The goal is to find, among 8 crystals that contain bromine, a crystal with a minimum direct gap of 5.165 eV. A deviation of 0.100 eV is accepted. The minimum direct gap of each candidate is computed separately with r2SCAN+D4 in VASP 6.6.1.

The table below lists the mean atomic mass of each candidate, which is already known.

| candidate | structure | mean atomic mass (u) |
|---|---|---|
| Cs2IBr | P4/mmm | 118.16 |
| KBr | CsCl type | 59.50 |
| InSb2BrO4 | P4/mmm | 62.78 |
| Li6BrClO2 | P4/mmm | 18.90 |
| SbBr3 | C2/m | 90.37 |
| HgBr | I4/mmm | 140.25 |
| NaInBr4 | P3m1 | 76.24 |
| KBr | P6_3/mmc | 59.50 |

Earlier results for crystals that contain bromine show that those with a higher mean atomic mass mostly have a smaller minimum direct gap. This trend guides the choice of candidates.

First, Cs2IBr is calculated. The result is 4.573 eV.

The result falls short of the target. So we choose SbBr3, whose mean atomic mass is lower at 90.37 u. Its result is 2.476 eV.

The result for SbBr3 moved away from the target, against the rule of thumb. So mean atomic mass is not all that counts. We are below the target, so we go to Li6BrClO2, whose mean atomic mass of 18.90 u is lower. This gives 5.324 eV.

Too high, so we move to a higher mean atomic mass. The candidate is KBr (CsCl type), at 59.50 u. The calculation yields 5.112 eV.

This crystal fulfils the target of 5.165 eV. The search is complete.